## Identification of a crystal with a prescribed minimum optical phonon frequency among crystals of three elements

Among 12 crystals of three elements, the one with a minimum optical phonon frequency of 38.25 cm⁻¹, within 1.00 cm⁻¹, is sought. The minimum optical phonon frequency is calculated for one candidate at a time with PET-OMat-S+D3(BJ) in UPET 0.3.1. For each candidate, the volume per atom has been obtained in earlier calculations. These values are collected in the table below.

<table>
<tr><th>candidate</th><th>structure</th><th>volume per atom (Å³)</th></tr>
<tr><td>Na3SbS3</td><td>R3c</td><td>21.71</td></tr>
<tr><td>GaIn2Sb3</td><td>P3m1</td><td>32.98</td></tr>
<tr><td>ZnSnS3</td><td>R-3</td><td>20.96</td></tr>
<tr><td>Zr3HfSe8</td><td>P-3m1</td><td>24.35</td></tr>
<tr><td>BaSbBr</td><td>Fdd2</td><td>38.15</td></tr>
<tr><td>Al3As2P</td><td>P3m1</td><td>21.89</td></tr>
<tr><td>LaAsO4</td><td>I4_1/amd</td><td>15.07</td></tr>
<tr><td>Sb6Te8Se</td><td>Cm</td><td>31.14</td></tr>
<tr><td>Ca2PI</td><td>P3m1</td><td>31.66</td></tr>
<tr><td>MgCdI4</td><td>C2/m</td><td>34.70</td></tr>
<tr><td>In3AsP2</td><td>Cc</td><td>26.52</td></tr>
<tr><td>Cs2TiCl6</td><td>Fm-3m</td><td>30.03</td></tr>
</table>

Candidates were chosen with reference to earlier results for crystals of three elements, which show that a larger volume per atom mostly goes with a lower minimum optical phonon frequency.

The first candidate is Zr3HfSe8, for which a minimum optical phonon frequency of 65.80 cm⁻¹ is obtained.

Since the value is too high, the search moves to a larger volume per atom. For MgCdI4, with 34.70 Å³, 45.35 cm⁻¹ is obtained.

A crystal with a larger volume per atom is required because the result lies above the target. BaSbBr, with a volume per atom of 38.15 Å³, is calculated next and gives 38.27 cm⁻¹.

This crystal is thus the one sought, and no further candidates were calculated. In total, three runs were made.